Using HSE06 in VASP 6.6.1, we looked for the strain along [0001] under uniaxial stress at which the minimum direct gap of AlIn3AsP3 (P3m1) comes to 1.46 eV, allowing a deviation of 0.02 eV. The geometries used here come from earlier relaxations with r2SCAN. Calculations are available only at -0.75, 0, +0.75 and +1.5 %, so the answer is limited to these settings.

Starting at 0 %, we obtain 1.41 eV. Since the value is too low and one run cannot tell which way to go, we checked -0.75 % as well and found 1.49 eV. Since the target of 1.46 eV lies between the results for -0.75 % and 0 %, which are neighbours among the available settings, and neither is within the tolerance, the search finds no suitable setting. The best is -0.75 % with 1.49 eV. A straight line through both results meets the target near -0.47 %.